# Looking through crystals that contain indium for a target value of maximum zone-centre phonon frequency without LO shift

Goal: among 9 crystals that contain indium, find one with a maximum zone-centre phonon frequency without LO shift of 705 cm⁻¹ (tolerance 20 cm⁻¹). Each candidate is calculated separately in the unnamed plane-wave code at the r2SCAN level.

From previous calculations, the mean nearest-neighbour distance of each candidate is listed below.

```
candidate	mean nearest-neighbour distance (Å)
GaIn4N5 (R-3m)	2.274
GaIn3Sb2As2 (P-4m2)	2.662
Sc4InN5 (I4/mmm)	2.235
In2Ni (CdI2 type)	2.636
YSc2In2N5 (R-3m)	2.309
InAlN2 (C2/m)	2.102
GaIn2As2P (P3m1)	2.514
AlIn5As2P4 (P3m1)	2.436
Al2GaInO6 (R3)	1.904
```

Choice of candidate uses a trend from earlier results: among crystals that contain indium, those with a larger mean nearest-neighbour distance mostly have a lower maximum zone-centre phonon frequency without LO shift.

For GaIn3Sb2As2, taken first, the maximum zone-centre phonon frequency without LO shift is 232 cm⁻¹.

The result lies below the target. The next candidate therefore has a smaller mean nearest-neighbour distance: InAlN2, at 2.102 Å, which gives 711 cm⁻¹.

That matches. Search done after two runs.